The question is at which biaxial strain in the (001) plane the volume per atom of LiGa2Ir (Heusler) reaches 13.84 Å³, within 0.03 Å³. Calculations with r2SCAN in GPAW 26.7.0 answer it. Runs are available only at -3, -1.5, 0, +1.5 and +3 %.

The search starts at 0 %. The result is 13.72 Å³. So far the result is too low. Because stretching a crystal usually gives it more volume, the search moved to +3 %. That run gave 13.92 Å³. The last two runs, joined by a straight line, point to about +1.8 %. The next run is at +1.5 %, the nearest setting. It gives 13.79 Å³. No setting meets the target of 13.84 Å³. The two neighbouring settings +1.5 % and +3 % give results on either side of it. Both miss the tolerance. The best available setting is +1.5 %, which gives 13.79 Å³. Linear interpolation puts the target near +2.1 %.